Which of these 11 films that contain scandium has an ionisation energy of 4.295 eV, within 0.080 eV? We calculate the ionisation energy for one candidate at a time, using PBE in CP2K. A different method, PBEsol, was used earlier to relax the crystal structures.

Each candidate's band gap is known from earlier calculations, as shown in this table:

\begin{tabular}{lrrr}
\hline
candidate & crystal structure & film & band gap (eV) \\
\hline
Sc4GaN5(110) & C2/m & 8.9 Å & 0.855 \\
MgScGaO4(11-20) & R3m & 6.6 Å & 3.251 \\
Sc3AlInN5(110) & I4mm & 4.5 Å & 0.734 \\
ScGaN2(001) & Fd-3m & 10.9 Å & 1.327 \\
Li2ScInO4(100) & I-4m2 & 4.2 Å & 2.492 \\
Sc2GaN3(10-10) & P-3m1 & 10.8 Å & 1.087 \\
ScInPN(11-20) & R3m & 7.5 Å & 1.318 \\
ScAl3In2N6(10-10) & P31m & 14.8 Å & 1.719 \\
Sc5Al5In10As4N16(010) & – & 8 Å, As at the surface & 1.078 \\
YSc4N5(100) & C2/m & 13.9 Å & 0.270 \\
YScInN3(110) & I4mm & 4.7 Å & 0.638 \\
\hline
\end{tabular}

Here is a helpful pattern from earlier results: among films that contain scandium, the band gap and the ionisation energy mostly rise together. So we let the band gap guide our choice.

Our first candidate, Sc3AlInN5(110), gives 3.811 eV.

Too low. So we look for a larger band gap and choose ScGaN2(001), at 1.327 eV. Its result is 4.257 eV.

We have found our crystal, so the search is finished.